Volume per atom of Al2Ga2InP5 (R3m) as a function of biaxial strain in the (11-20) plane

Calculations with PET-MAD-S 1.6 in UPET 0.3.1 are carried out at several settings of biaxial strain in the (11-20) plane in order to determine where the volume per atom of Al2Ga2InP5 (R3m) reaches 21.195 Å³, within 0.090 Å³. Calculations are available only at the following settings: -3, -1.5, 0, +1.5 and +3 %.

An initial calculation at 0 % yields 21.399 Å³.

The present value is too high. As stretching a crystal usually gives it more volume, the appropriate next setting is −3 %. The calculation at this setting gives 20.532 Å³.

As the values at −3 % and 0 % lie on either side of the target, −1.5 % is taken as the next setting, with the result 20.962 Å³.

The workflow reports no setting within the tolerance. The target of 21.195 Å³ falls between the results for the adjacent settings −1.5 % and 0 %. The smaller deviation occurs at 0 %, which gives 21.399 Å³, and a straight-line interpolation between the two results reaches the target at about −0.7 %.